# Search for a specific mean nearest-neighbour distance among crystals that contain oxygen

To find a mean nearest-neighbour distance of 2.030 Å, within 0.020 Å, among 10 crystals that contain oxygen, I ran PBE calculations in CP2K for one candidate after another.

Below, the candidates are listed with their mean atomic mass, known in advance.

```
candidate  structure  mean atomic mass (u)
La2Ta2O9        C2/m                    60
Sc2SiGeO7         Cm                    28
TaV2BiO10         P4                    47
SiGe3O8         Immm                    31
TiSiO4        Pmc2_1                    23
WPO5            Pnma                    42
KLaSn2O6      P4/mmm                    51
Li2GaRhO4      P-3m1                    31
La2WO6         I-42m                    62
LaTiNO2         Imma                    47
```

Among crystals that contain oxygen, a higher mean atomic mass has generally gone together with a larger mean nearest-neighbour distance in earlier results. The selection here is guided accordingly.

The calculation for Sc2SiGeO7, the first candidate, gives 1.765 Å. The value is too low. Moving to a higher mean atomic mass, the next candidate was TaV2BiO10, with 47 u, and it gave 1.781 Å. Too low, so La2WO6 was next, as its mean atomic mass of 62 u is higher. The result was 2.077 Å. A linear estimate from the last two points places the target near a mean atomic mass of 60 u. The closest remaining candidate is La2Ta2O9, at 60 u, which yielded 2.016 Å. That matches the target of 2.030 Å, so this crystal is the one looked for.